Calculations with PET-OMat-S, performed in UPET, are used to determine the strain along [001] under uniaxial stress at which CaSn (Cmcm) attains a volume per atom of 30.946 Å³, to within 0.030 Å³. The set of settings at which calculations were possible is limited to -2, -1, 0, +1 and +2 %.

At 0 %, the initial run yields 30.797 Å³. The value obtained so far is too low. Since stretching a crystal usually gives it more volume, the next run uses +1 %, which gives 30.940 Å³. The target is thus reached within the tolerance, and the search ends here.